### Selection among crystals of three elements by minimum direct gap

To find a crystal with a minimum direct gap of 2.296 eV (tolerance 0.100 eV) among 11 crystals of three elements, we calculated candidates individually with PW91 in GPAW. Each structure had been relaxed with PBEsol before the present calculations.

Each candidate's mean atomic mass, known in advance, appears in the table below.

```
candidate                  mean atomic mass (u)
OsAsS (P2_1/c)                            99.07
InAlN2 (P3m1)                             42.45
AlB5N6 (R3)                               13.76
ZrTiO4 (P2/c)                             33.85
Sc3InO6 (Cm)                              34.57
Ta3SbO10 (P4mm)                           58.90
NbBiO4 (Cmmm)                             60.98
MgSn3O4 (Pm)                              55.55
SrTiO3 (cubic perovskite)                 36.70
YAlSe3 (P6_3/mmc)                         70.56
PbTiO3 (cubic perovskite)                 60.61
```

Among crystals of three elements, a higher mean atomic mass has mostly gone with a smaller minimum direct gap in earlier results. The search was guided by this relation.

With YAlSe3 as the first candidate, the minimum direct gap is 0.150 eV. Next, SrTiO3 was chosen for its lower mean atomic mass of 36.70 u, since the previous value was too low. It yields 2.249 eV. No other candidates were needed, because this crystal meets the target of 2.296 eV within the tolerance.